### Target volume per atom of Nb2O5 (C2/m): scan over strain along [100] under uniaxial stress

The task was to find the strain along [100] under uniaxial stress at which the volume per atom of Nb2O5 (C2/m) reached 14.652 Å³, within 0.006 Å³. This was answered with calculations using PW91 in VASP. The available settings were -1, 0, +1 and +2 %, and no runs were made at other values.

The first run, at 0 %, gave 14.686 Å³. Because stretching a crystal usually gives it more volume, a value that was too high pointed towards −1 %. The run at −1 % gave 14.649 Å³. This was close enough to the target, and we stopped the search at that point.